Target: an effective hole mass of 3.54 mₑ, within 0.10 mₑ. Candidates: 14 crystals of three elements. I calculate them one by one with PBEsol, in GPAW. Before computing the values, I relaxed the structures with PBE.

From previous calculations, the candidates have the following band gaps:

```
candidate,band gap (eV)
Li8HfO6 (R-3),5.31
LiBS2 (I-42d),2.34
CdHg5Te6 (C2),0.55
Si2N2O (Cmc2_1),4.85
Sc2SeO2 (I4/mmm),1.13
Si3GeO8 (C2),4.64
CaSO4 (Pmn2_1),5.59
Mg5ZnSe6 (Cmmm),0.58
TiGeO3 (Amm2),2.05
CsKBr2 (R-3m),4.10
TlPbI3 (Cmcm),2.07
Al3InO6 (Cm),2.37
YTaO4 (Cmmm),2.45
SiCO4 (I-4),6.83
```

Earlier results for crystals of three elements show that those with a larger band gap mostly have a larger effective hole mass. I use this to choose candidates. The first calculation, for Si3GeO8, gives 2.30 mₑ. Below target. The next choice is SiCO4, with a larger band gap of 6.83 eV, giving 3.57 mₑ. That matches 3.54 mₑ, so the search ends here.